Which of 12 crystals of space group C2/m that contain nickel has a density of 8.39 g/cm³, within 0.30 g/cm³? The density is calculated for one candidate at a time with PET-OMat-S in UPET. The candidates and their known mean atomic masses:

```
candidate   mean atomic mass (u)
FeCoNi                     57.82
CoNi2IrSi8                 49.43
FeNi3                      57.98
NiSnP2O8                   30.61
NiCu3                      62.33
Fe4Ni3                     57.07
Ni3Pt                      92.79
Fe4Ni                      56.41
Fe2Ni4Pt3                 103.52
Ni7RuSi4                   52.02
Al5NiCu4                   44.78
Ni2WMo2                    98.63
```

Among crystals of space group C2/m that contain nickel, a higher mean atomic mass has mostly gone with a higher density in earlier results, and the search uses this.

1. The first candidate is CoNi2IrSi8, with a density of 5.97 g/cm³.
2. Since the value falls short of the target, we pick NiCu3, with a higher mean atomic mass of 62.33 u. Its result is 9.02 g/cm³.
3. Drawing a straight line through the last two points gives a mean atomic mass of about 59.67 u for the target. FeNi3, with 57.98 u, is the nearest remaining candidate and gives 9.16 g/cm³.
4. Contrary to what its mean atomic mass suggests, the value for FeNi3 moved away from the target. Factors other than the mean atomic mass matter, and the search goes on. To bring the value down, the next choice has a lower mean atomic mass: Fe4Ni, with 56.41 u, giving 8.08 g/cm³.
5. The last result is below the target, so FeCoNi follows, whose mean atomic mass of 57.82 u is higher. It yields 8.65 g/cm³.

This is the crystal the search was looking for. It took five runs.